Sought is the crystal among 14 crystals that contain molybdenum with a formation energy of −0.482 eV/atom, within 0.040 eV/atom. The formation energy is calculated one candidate at a time with rev-vdW-DF2 in Quantum ESPRESSO. For each candidate, the mean nearest-neighbour distance from previous calculations is shown in the table below.

```json
[
  {"candidate": "ReMo3Te4S4", "structure": "Pm", "mean nearest-neighbour distance (Å)": 2.5343},
  {"candidate": "Mo2Te3S", "structure": "P3m1", "mean nearest-neighbour distance (Å)": 2.6344},
  {"candidate": "ReMoTe4", "structure": "P-6m2", "mean nearest-neighbour distance (Å)": 2.7263},
  {"candidate": "MoS2", "structure": "P6_3/mmc", "mean nearest-neighbour distance (Å)": 2.4119},
  {"candidate": "MoSnTe4", "structure": "P-6m2", "mean nearest-neighbour distance (Å)": 2.9198},
  {"candidate": "WMo3Te7S", "structure": "Pm", "mean nearest-neighbour distance (Å)": 2.6964},
  {"candidate": "ZrMo3S8", "structure": "P-6m2", "mean nearest-neighbour distance (Å)": 2.4514},
  {"candidate": "WMoTe4", "structure": "Cm", "mean nearest-neighbour distance (Å)": 2.7397},
  {"candidate": "W3MoTeSe7", "structure": "P3m1", "mean nearest-neighbour distance (Å)": 2.5610},
  {"candidate": "WMoS4", "structure": "P-6m2", "mean nearest-neighbour distance (Å)": 2.4146},
  {"candidate": "WMo3Se8", "structure": "Pmm2", "mean nearest-neighbour distance (Å)": 2.5383},
  {"candidate": "MoTeS", "structure": "P6_3mc", "mean nearest-neighbour distance (Å)": 2.5325},
  {"candidate": "Mo2Te3Se", "structure": "P-3m1", "mean nearest-neighbour distance (Å)": 2.6769},
  {"candidate": "ReMoTe2S2", "structure": "P-6m2", "mean nearest-neighbour distance (Å)": 2.5658}
]
```

For crystals that contain molybdenum, earlier calculations indicate that the formation energy is mostly higher where the mean nearest-neighbour distance is larger. Candidates are selected with this in mind.

The first candidate is WMo3Se8, with a formation energy of −0.652 eV/atom. The result is too low. Mo2Te3S, whose mean nearest-neighbour distance is larger at 2.6344 Å, follows and gives −0.397 eV/atom. A straight line through the last two results puts the target at a mean nearest-neighbour distance of about 2.6024 Å. ReMoTe2S2 comes nearest among those left (2.5658 Å) and gives −0.287 eV/atom. ReMoTe2S2 does not follow the rule of thumb, as its result moved away from the target. The mean nearest-neighbour distance thus does not account for everything, and the search is continued. Since the value is too high, W3MoTeSe7 is calculated next for its smaller mean nearest-neighbour distance of 2.5610 Å. The result is −0.504 eV/atom. This crystal is therefore the one that was sought, and the search ends.